The pressure is varied for Cd4TeSeS2 (Pm). The aim is a lattice parameter c of 7.428 Å, with a tolerance of 0.005 Å. CP2K computes each run with PBE+D3(BJ). Only the following settings can be computed: 0, 0.5, 1, 1.5 and 2 GPa.

We start at 0 GPa. The result is 7.451 Å. The value so far is too high. We know that pressure usually shortens the lattice parameters. The next setting is therefore 1 GPa. It gives 7.399 Å. From the last two runs, a straight line gives about 0.44 GPa. We take 0.5 GPa, the nearest setting. It returns 7.425 Å. The result is close enough to 7.428 Å. No further run is needed.